Tuning the density of FeNi3 (Cu3Au type) by biaxial strain in the (111) plane

To pin down the biaxial strain in the (111) plane at which FeNi3 (Cu3Au type) had a density of 8.07 g/cm³, within 0.04 g/cm³, a series of HSE06 runs was made in the unnamed code. Only a fixed set of settings was available for the simulations: 0, +1.5, +3 and +4.5 %.

The search began at +3 %, which gave 8.17 g/cm³. The value so far was too high. Since stretching a crystal usually lowers its density, the next run used +4.5 %, which gave 7.99 g/cm³. The target of 8.07 g/cm³ lay between the results for +3 % and +4.5 %, two neighbouring settings, but neither came within the tolerance. The closer of the two was +4.5 %, at 7.99 g/cm³. A straight line between the two results reached the target at about +3.8 %.